For AgF (CsCl type), the task is to find the biaxial strain in the (001) plane at which the in-plane stress comes to -1.2 GPa, give or take 0.2 GPa. The runs were done with SCAN in VASP 6.6.1. Keep in mind that we can only run the calculations at -2, -1, +1 and +2 %, so the answer has to be one of those settings.

I started at -2 %, which gives -2.2 GPa. The current result is too low, and more stretching needs more tensile stress. Putting those two together, the next setting to try was -1 %. It gave -1.1 GPa. This result is within the tolerance, which ends the search.